## Density of states near the Fermi level of ScTe (NiAs type) as a function of strain along [0001] under uniaxial stress

We search for the strain along [0001] under uniaxial stress that brings the density of states near the Fermi level of ScTe (NiAs type) to 0.782 states/eV per atom ± 0.004 states/eV per atom, using PBEsol in Quantum ESPRESSO. Only -2.4, -1.2, 0, +1.2 and +2.4 % can be used as settings for the runs.

The first run, at +2.4 %, gives 0.821 states/eV per atom. Too high a value from the first run, made at the outermost setting, leaves one side to search. Running 0 % next yields 0.759 states/eV per atom. A straight line through the last two runs reaches the target at about +0.9 %. The nearest available setting is +1.2 %, which gives 0.785 states/eV per atom. With the result this close to 0.782 states/eV per atom, within the tolerance, no further runs are needed. The search took three runs.